### Screening crystals of space group Pm-3m by density

Candidates from a set of 11 crystals of space group Pm-3m are calculated one at a time with rSCAN in VASP, until one shows a density of 9.854 g/cm³ within 0.300 g/cm³. We list the known mean atomic mass of all candidates below.

```
candidate,mean atomic mass (u)
SrSn3Te4,119.27
HfIn3N4,72.37
Ti3TlC,72.00
Ti3AuC,70.52
TiTa3B4,79.24
Ca3SeC,42.24
Bi,208.98
Ti3AlC,36.52
Pb4Se3S,137.22
Ca3TeC,51.97
TiTa3P4,89.33
```

For crystals of space group Pm-3m, earlier results link a higher mean atomic mass to a higher density in most cases, which directs the search.

A first calculation for SrSn3Te4 gives 5.847 g/cm³. To bring the value up, we select Bi, whose mean atomic mass of 208.98 u is higher, and obtain 10.006 g/cm³. This crystal is the one sought, and the search ends.